The question here is at which strain along a shortest lattice vector under uniaxial stress the band gap of Ga2SeS (single layer) reaches 2.11 eV, within 0.01 eV, and we answer it with PBE calculations in VASP. The settings open to us are -1, 0, +1 and +2 %, and no runs are possible in between.

A first run at +1 % comes out at 1.95 eV. This is too low, and a single run does not tell us which way to go, so a second run is made at -1 %. It gives 2.11 eV. With that, the result sits within the tolerance of the target, and the search closes after two runs.